## InSb (zinc blende): adjusting share of Sb replaced by As to reach a set volume per atom

The volume per atom of InSb (zinc blende) should come to 34.90 Å³, within 0.30 Å³. The share of Sb replaced by As that achieves this is sought with PBEsol in VASP 6.6.1. At 0, 25, 50, 75 and 100 % a run is possible, and at no other setting.

Starting at 100 % yields 28.27 Å³. Already at an end of the range, the first run gave a value that is too low. That leaves settings on one side only. Next is 75 %, which gives 29.82 Å³. The change helped but did not suffice. At 25 %, further along, the value is 33.03 Å³. Right direction, too short a step. Moving on to 0 % gives 34.70 Å³. That is within the tolerance of the target, so the search ends.